## Searching crystals that contain carbon for a chosen density

In this example, the question is which of 11 crystals that contain carbon has a density of 5.11 g/cm³, within 0.20 g/cm³. We calculate the density for one candidate at a time, using PET-MAD-S 1.6 in UPET.

We already know the mean atomic mass of all candidates. It is listed below.

```json
[
  {"candidate": "Ta4VWC6", "structure": "P3m1", "mean atomic mass (u)": 85.9},
  {"candidate": "Ti2CN", "structure": "P-3m1", "mean atomic mass (u)": 30.4},
  {"candidate": "MoC", "structure": "WC type", "mean atomic mass (u)": 54.0},
  {"candidate": "Ti4CN", "structure": "Cmmm", "mean atomic mass (u)": 36.2},
  {"candidate": "Si2C", "structure": "Imma", "mean atomic mass (u)": 22.7},
  {"candidate": "Ti4CN2", "structure": "I4/mmm", "mean atomic mass (u)": 33.1},
  {"candidate": "GeCN2O", "structure": "P2_1", "mean atomic mass (u)": 25.7},
  {"candidate": "Ru2Mo2CN3", "structure": "P3m1", "mean atomic mass (u)": 56.0},
  {"candidate": "Nb3Al3C5", "structure": "P6_3/mmc", "mean atomic mass (u)": 38.2},
  {"candidate": "Zr2TaSi3C6", "structure": "P3m1", "mean atomic mass (u)": 43.3},
  {"candidate": "ZrSi4C5", "structure": "P3m1", "mean atomic mass (u)": 26.4}
]
```

Since earlier results for crystals that contain carbon show that a higher mean atomic mass mostly comes with a higher density, the mean atomic mass gives us a hint about where to look.

We begin with GeCN2O. Its calculated density is 4.49 g/cm³.

That falls short, so the next candidate is Ti2CN, with a higher mean atomic mass of 30.4 u. Its result is 5.14 g/cm³.

This crystal matches the target, which ends the search after two runs.